# Search for a prescribed ionisation energy among films with (110) faces

Which of 17 films with (110) faces has an ionisation energy of 6.67 eV, within 0.20 eV? We calculate the ionisation energy one candidate at a time with PBEsol in Quantum ESPRESSO.

From earlier calculations, the candidates have the following mean nearest-neighbour distances:

| candidate | crystal structure | film | mean nearest-neighbour distance (Å) |
|---|---|---|---|
| AlN(110) | zinc blende | 6.2 Å | 1.825 |
| BP(110) | – | 10 Å, P at the surface | 1.924 |
| SiGeO4(110) | I4_1md | 6.5 Å | 1.764 |
| AlP(110) | zinc blende | 11.6 Å | 2.342 |
| SnSiO4(110) | C222_1 | 5.1 Å | 1.705 |
| TiS2(110) | I-42d | 5.7 Å | 2.273 |
| ScIn2N3(110) | – | 11 Å, Sc at the surface | 2.085 |
| MgZnO2(110) | P4/mmm | 4.2 Å | 2.109 |
| ZnTe(110) | zinc blende | 8.6 Å | 2.588 |
| AlGaO3(110) | C2/m | 8.7 Å | 1.793 |
| ZrPtGe(110) | half-Heusler | 10.8 Å | 2.588 |
| NbCoO4(110) | C2/m | 3.6 Å | 1.836 |
| TaRhO4(110) | I4_1md | 7.1 Å | 1.919 |
| MgO(110) | rock salt | 6.0 Å | 2.000 |
| Zn2CdO3(110) | I4/mmm | 9.0 Å | 2.118 |
| RbBr(110) | CsCl type | 8.6 Å | 3.494 |
| NaBr(110) | rock salt | 4.2 Å | 2.788 |

For films with (110) faces, earlier results link a larger mean nearest-neighbour distance mostly to a lower ionisation energy. This guides the selection. The calculation begins with NaBr(110) and yields 6.20 eV. The result falls short of the target. Next is ZnTe(110), with a smaller mean nearest-neighbour distance of 2.588 Å, which yields 5.18 eV. The step to ZnTe(110) went the wrong way, showing that the mean nearest-neighbour distance is not all that counts. We continue. To raise the result, the next candidate has a smaller mean nearest-neighbour distance: ScIn2N3(110) at 2.085 Å, yielding 3.53 eV. Contrary to the rule of thumb, ScIn2N3(110) moved the result away from the target. The mean nearest-neighbour distance alone does not decide, and the search goes on. Since the value lies below the target, we turn to SnSiO4(110), whose mean nearest-neighbour distance is smaller at 1.705 Å. It gives 8.27 eV. A linear estimate places the target near a mean nearest-neighbour distance of 1.833 Å. The closest remaining candidate, NbCoO4(110) at 1.836 Å, yields 5.96 eV. Joining the last two results by a straight line gives a mean nearest-neighbour distance of about 1.796 Å for the target. AlGaO3(110), with 1.793 Å, is nearest and gives 6.77 eV. This crystal fulfils the requirement, and the search is complete after six runs.